### A search through crystals that contain nitrogen for a specific band gap

The question is which of 13 crystals that contain nitrogen has a band gap of 0.49 eV, within 0.10 eV. The band gap is calculated with PBE+D3(BJ) in VASP, one candidate at a time. The crystal structures were relaxed beforehand with PBE, not with the method used for these values.

Here are the candidates with their mean atomic mass, which is known beforehand.

```
candidate,structure,mean atomic mass (u)
AlIn2N3,Cmc2_1,49.77
AlN,wurtzite,20.49
Zn4SiGe3N8,P1,38.72
AlGaIn2N4,P3m1,47.80
Zn2SiGeN4,P2_1,35.94
InN,wurtzite,64.41
Si3Ge3N8,Pm,29.59
InAlN2,Pna2_1,42.45
Ge2N2O,Cmc2_1,37.85
GeSn5N8,Pm,55.59
Ca2N,R-3m,31.39
Al2InN3,P-3m1,35.13
AlGaPN,Pm,35.42
```

Earlier results for crystals that contain nitrogen show that those with a higher mean atomic mass mostly have a smaller band gap. That is a useful guide when choosing the next candidate.

For InN, the first one tried, the band gap is 0.00 eV. The result is below the target, so I moved to a crystal with a lower mean atomic mass, namely GeSn5N8 (55.59 u). That gives 0.16 eV. A linear estimate from the last two results suggests a mean atomic mass of about 37.40 u. Among those left, Ge2N2O is closest with 37.85 u. Its result is 2.46 eV. Fitting a straight line to the last two results gives a mean atomic mass of about 53.04 u. The remaining candidate closest to that is AlIn2N3 (49.77 u), and it comes out at 0.52 eV. So this crystal is the one, found after four runs.